The aim is to identify, among 10 crystals that contain vanadium, one whose band gap equals 3.73 eV within 0.20 eV. Each candidate is calculated separately in VASP 6.6.1 using HSE06. Relaxation of the crystal structures had been carried out beforehand with PBE.

The table below gives the known mean atomic mass for every candidate.

<table>
<tr><th>candidate</th><th>structure</th><th>mean atomic mass (u)</th></tr>
<tr><td>HfV2MoSe8</td><td>Cmmm</td><td>84</td></tr>
<tr><td>VHI</td><td>P6_3/mmc</td><td>60</td></tr>
<tr><td>V3MnAg2O8</td><td>R3m</td><td>39</td></tr>
<tr><td>HfVO4</td><td>P-4m2</td><td>49</td></tr>
<tr><td>BiVO4</td><td>I4_1/amd</td><td>54</td></tr>
<tr><td>V2Zn2O7</td><td>C2/m</td><td>31</td></tr>
<tr><td>VCrTe3</td><td>R-3</td><td>97</td></tr>
<tr><td>CsK2ScV2O8</td><td>P-3m1</td><td>35</td></tr>
<tr><td>NaVP2S7</td><td>C2</td><td>33</td></tr>
<tr><td>VPbO4</td><td>I4_1/amd</td><td>54</td></tr>
</table>

Among crystals that contain vanadium, earlier results indicate that a higher mean atomic mass mostly goes with a smaller band gap. The choice of candidates follows this trend.

1. For the first candidate, HfV2MoSe8, the calculation yields 0.00 eV.
2. With the value too low, V3MnAg2O8 is chosen next for its lower mean atomic mass of 39 u. The calculation returns 1.88 eV.
3. This lies below the target. With its lower mean atomic mass of 31 u, V2Zn2O7 is calculated next and gives 3.66 eV.

This is close enough to the target of 3.73 eV, and the search concludes with this crystal after three runs.